At which biaxial strain in the (001) plane would the volume per atom of Al2NiCu (P2/m) come to 12.48 Å³, within 0.02 Å³? We answered this with PBEsol runs in VASP 6.6.1. Runs were possible only at -1, -0.5, 0, +0.5 and +1 %.

We started at 0 %, which gave 12.66 Å³. Because stretching a crystal usually gives it more volume, and the value so far was too high, we moved to −1 %. It gave 12.49 Å³. That result lay close enough to the target of 12.48 Å³, so no further runs were made.